Which of the 13 crystals that contain hafnium has a density of states near the Fermi level within 0.03 states/eV per atom of 0.44 states/eV per atom? I calculated the candidates in turn with optB88-vdW, using SIESTA. Before these calculations, the structures were relaxed with a different method, PBE.

The mean atomic mass is already known for all candidates:

```
candidate  structure  mean atomic mass (u)
YHf2Nb          Pmm2                134.70
HfN        rock salt                 96.25
HfMoCN           R3m                 75.11
Hf2TiC3        P-3m1                 73.48
YHf2V           Pmm2                124.21
Hf4Cr2CN       P-3m1                105.50
Hf5C2N3         R-3m                 95.85
HfPd5          F-43m                118.43
HfVO4          I-4m2                 48.90
ZrHf2TiN4       P2/m                 69.01
HfTiSi4         Amm2                 56.45
YHf2Ta          Pmm2                156.71
HfTiVN3         Imm2                 53.22
```

As a guide, earlier results for crystals that contain hafnium suggest that a higher mean atomic mass usually goes with a higher density of states near the Fermi level, and candidates are chosen on that basis.

The first candidate is YHf2Ta, with a calculated density of states near the Fermi level of 0.99 states/eV per atom. The value is too high. Moving to a lower mean atomic mass, the next candidate was Hf5C2N3, with 95.85 u, and it gave 0.23 states/eV per atom. Draw a straight line through the last two points. It reaches the target at a mean atomic mass of roughly 112.67 u. HfPd5, at 118.43 u, is the closest match left. It gives 0.71 states/eV per atom. A linear estimate from the last two points places the target near a mean atomic mass of 105.73 u. The closest remaining candidate is Hf4Cr2CN, at 105.50 u, which yielded 0.62 states/eV per atom. That is too high, so the next candidate should have a lower mean atomic mass: HfN, at 96.25 u. It gave 0.31 states/eV per atom. I have to report that the search did not turn up the crystal. From the data collected so far, and following the selection rule, its mean atomic mass ought to lie between 96.25 u and 105.50 u. No candidate that has not yet been tried sits in that window. For reference, the closest result was 0.31 states/eV per atom for HfN.